For CdPbS2 (P3m1), the pressure is varied until the band gap equals 1.82 eV within 0.01 eV. Each run is an HSE06 calculation in VASP. Structures: relaxed in advance with PBE, not with the method used for these values. Runs are available only at the following settings: 0, 0.5, 1, 1.5 and 2 GPa.

A first calculation at 2 GPa returns 1.79 eV. The first run used an end setting of the range and the result was too low. Only settings on one side remain. The next run uses 1.5 GPa, which gives 1.82 eV. The target of 1.82 eV is met within tolerance, and the search stops here.